# Search among crystals that contain carbon for a specified product of resistivity and mean free path

This memo reports a search among 15 crystals that contain carbon for one with a product of resistivity and mean free path of 10.96 ×10⁻¹⁶ Ω m², to within 0.70 ×10⁻¹⁶ Ω m². Candidates are calculated one after another with r2SCAN using the unnamed code.

From earlier calculations, the volume per atom of each candidate is:

```
candidate         volume per atom (Å³)
Nb2C (CdI2 type)                14.121
TaMoC2 (P-6m2)                  10.889
Zr3CN2 (Immm)                   12.401
WMoC (R3m)                      12.363
Nb3C2 (P-3m1)                   13.084
Ta2Nb2CN (P3m1)                 13.729
V3CN2 (Amm2)                     9.383
Zr3C2 (R-3m)                    15.726
Ti2NbCN2 (I4mm)                 10.159
TiWCN (P4/mmm)                   9.987
LaRuC (P4/nmm)                  19.712
ZrV2CN2 (Imm2)                  10.078
Sc2C (R-3m)                     17.718
HfTiCN (R3m)                    10.972
Zr2CN (P-3m1)                   12.583
```

Within crystals that contain carbon, the volume per atom and the product of resistivity and mean free path have tended to rise together: those with a larger volume per atom mostly have a larger product of resistivity and mean free path. This informs the choice. First up is HfTiCN, at 9.70 ×10⁻¹⁶ Ω m². That is too low, so a crystal with a larger volume per atom is next: WMoC, with a volume per atom of 12.363 Å³. It gives 8.51 ×10⁻¹⁶ Ω m². The result for WMoC moved away from the target, against the rule of thumb, so volume per atom is not all that counts. The search continues. With the result too low, the search moves to Ta2Nb2CN, whose volume per atom is 13.729 Å³, a larger value. It yields 11.26 ×10⁻¹⁶ Ω m². The crystal meets the requirement, so no further candidates are checked. Total: three runs.